The task is to pick out, from 11 crystals of space group P31m, one with a maximum zone-centre phonon frequency without LO shift of 431.9 cm⁻¹ within 20.0 cm⁻¹. The candidates are calculated singly with r2SCAN in the unnamed code.

From previous calculations we know the mean nearest-neighbour distance for every candidate. Here they are:

| candidate | mean nearest-neighbour distance (Å) |
|---|---|
| AlGa2In3P6 | 2.4143 |
| Al2Ga3InAs6 | 2.4665 |
| Al5InN6 | 1.9051 |
| Al5InAs6 | 2.4686 |
| MgZn2Cd3O6 | 2.0181 |
| K3As5O9 | 1.9045 |
| AlGa5N6 | 1.9210 |
| Sc3AlIn2N6 | 2.0220 |
| Mg5CdTe6 | 2.8015 |
| Si3Ge6SnPb2 | 2.5162 |
| Al3Ga2InP6 | 2.3795 |

Earlier results for crystals of space group P31m show that those with a larger mean nearest-neighbour distance mostly have a lower maximum zone-centre phonon frequency without LO shift. We use this to guide the choice.

The search opens with K3As5O9. Its maximum zone-centre phonon frequency without LO shift is 856.9 cm⁻¹. The result is above the target, so the next pick has a larger mean nearest-neighbour distance. That is Si3Ge6SnPb2, with 2.5162 Å, and it gives 347.1 cm⁻¹. Going by a linear estimate from the last two results, the target lies at a mean nearest-neighbour distance of about 2.4144 Å. The best match left is AlGa2In3P6 at 2.4143 Å, giving 414.0 cm⁻¹. That matches the target of 431.9 cm⁻¹, so this crystal is our answer and the search is done.